We want the biaxial strain in the (0001) plane at which the band gap of Ga6In2Se5S3 (P3m1) reaches 1.76 eV, within 0.02 eV. HSE06@PBE calculations in GPAW 26.7.0 answer this. All structures are first relaxed with r2SCAN+D3(BJ). Only then do we compute the values. We restrict the search to the settings we can compute, which are -2.25, -1.5, -0.75 and 0 %.

The first run, at -2.25 %, gives 1.87 eV. The first run used a setting at one end of the range and gave a value that is too high. Only settings on one side remain. The next run therefore uses -1.5 %, which gives 1.76 eV. That is close enough to 1.76 eV, and we stop here after two runs.